## Determination of the strain along [111] under uniaxial stress at which AlFeNiRu (F-43m) attains a prescribed transverse strain

For AlFeNiRu (F-43m), the strain along [111] under uniaxial stress is sought at which the transverse strain equals 0.20 % within a tolerance of 0.04 %. The calculations are done with PBE in VASP 6.6.1. Runs are possible at -1.6, -0.8, +0.8 and +1.6 %, and at no intermediate or other setting.

Starting at +1.6 %, the calculation gives -0.38 %. With the value too low, the choice of the next setting follows from physics: a crystal that is stretched in one direction usually shrinks across it. The run at -0.8 % gives 0.19 %. This result is acceptable within the tolerance, which ends the search.